This entry records a search for the strain along [001] under uniaxial stress at which TiNb2CN2 (I4mm) has a density of 7.210 g/cm³, to within 0.008 g/cm³. All runs use PBE in VASP. Only the settings -1.6, -0.8, 0, +0.8 and +1.6 % were available for the calculations.

Starting at +0.8 %, the calculation yielded 7.097 g/cm³.
Given that stretching a crystal usually lowers its density, a value that is too low indicates on which side the next setting should lie. Accordingly, −0.8 % was chosen and gave 7.175 g/cm³.
A linear estimate from the last two results places the target near −1.52 %. The run at −1.6 %, the closest setting available, gave 7.215 g/cm³.
This result falls within the accepted tolerance around the target of 7.210 g/cm³. No further setting was tested.